This entry seeks the thickness of a film with (11-20) faces at which MgZn2O3 (P3m1) has an electron affinity of 4.063 eV. A deviation of 0.020 eV is accepted. The runs use PBE+D3(BJ) in CP2K. These calculations start from structures relaxed with PBEsol. The permitted settings are 4.8, 6.5, 8.1 and 9.7 Å. Runs at other settings are not possible.

Starting at 4.8 Å gives a value of 3.748 eV. The first setting tried was the outermost one available. The value it produced was too low. Only one direction is left open. The next run uses 6.5 Å and returns 3.907 eV. The last step went the right way but not far enough. The next run is further on, at 8.1 Å. It gives 3.974 eV. The value moved toward the target without reaching it. The next setting is 9.7 Å. It yields 4.054 eV. The tolerance is met. The search is complete after four runs.